We sought the share of Ni replaced by Pd at which the density of states near the Fermi level of FeNiPt (Cm) reaches 0.874 states/eV per atom, within 0.020 states/eV per atom, using PBEsol calculations in VASP 6.6.1. Prior to these calculations, all structures were relaxed with PBE. Runs can be carried out only at 0, 25, 50, 75 and 100 %, with no intermediate settings.

At 75 %, the initial run returns 0.908 states/eV per atom.

This is too high, and since a single run does not show which direction to take, a second run was made at 25 %, giving 0.970 states/eV per atom.

The value moved away from the target. Going in the opposite direction, to 100 %, gives 0.818 states/eV per atom.

The search ends without a setting inside the tolerance. The neighbouring settings 75 % and 100 % give results on either side of 0.874 states/eV per atom, and of these, 75 % is the closer, with 0.908 states/eV per atom. Linear interpolation between the two gives about 84 % for the target.

Each of the runs mentioned above appears in the table below, which preserves the order of execution.

```
share replaced (%)  DOS within 0.4 eV of the Fermi level (states/eV per atom)
75                                                                      0.908
25                                                                      0.970
100                                                                     0.818
```